# Finding a wanted Debye temperature among crystals of space group Imm2 that contain phosphorus

Question: which of 11 crystals of space group Imm2 that contain phosphorus has a Debye temperature of 413.14 K, within 10.00 K? The Debye temperature is calculated with r2SCAN in the unnamed code, one candidate at a time.

The mean atomic mass of each candidate is already known:

```
candidate  mean atomic mass (u)
Ga3AsP2                    57.7
Al3AsP2                    36.3
In3AsP2                    80.2
TaNbP2                     84.0
In5AsP3N                   75.6
TiSnP2N6                   31.3
Ga5AsP3N                   53.0
Al3As2P                    43.6
CuSi2P3                    35.4
Al5AsP3N                   31.7
In3As2P                    87.5
```

The choice is guided by earlier results for crystals of space group Imm2 that contain phosphorus: a higher mean atomic mass has mostly come with a lower Debye temperature. The search starts with Al5AsP3N, which gives 554.49 K. To come down, the next choice is Ga3AsP2, whose mean atomic mass of 57.7 u is higher. It gives 412.91 K. The result meets the target of 413.14 K, which ends the search with this crystal.